The aim here is to find the strain along [100] under uniaxial stress at which BaSrZr2O6 (Imm2) attains a volume per atom of 14.311 Å³, to within 0.020 Å³. The volume per atom is computed with PET-MAD-S 1.6 in UPET 0.3.1. No settings other than -2, -1, 0, +1 and +2 % were considered in the runs.

At 0 %, the initial run returns 14.377 Å³.

The current value is too high, and the physics offers a clear guide here: stretching a crystal usually gives it more volume. Following this, the search turns to -1 %, where the value is 14.301 Å³.

With the result now inside the tolerance, the search ends. It required two runs in all.